Which of the crystals of space group P4/nmm has the wanted refractive index

Which of 10 crystals of space group P4/nmm has a refractive index of 2.45, to within 0.02? The refractive index is calculated with r2SCAN in the unnamed plane-wave code, one candidate at a time.

From earlier calculations, the candidates have the following values of minimum direct gap.

```
candidate	minimum direct gap (eV)
PbIF	2.43
BaIF	4.53
LaClO	4.57
NaLiTe	3.03
SrCuTeF	1.85
NaMgAs	1.70
ThSO	1.53
BaZrN2	1.47
PbClF	3.90
KMgP	2.35
```

For crystals of space group P4/nmm, earlier results link a larger minimum direct gap with a lower refractive index in most cases. That trend steers the choice of candidate. The search starts with BaIF, whose refractive index comes out at 1.86. Too low. The next candidate should have a smaller minimum direct gap, so SrCuTeF (1.85 eV) is tried. It gives 2.46. The crystal matches the target of 2.45, so no further crystals need checking.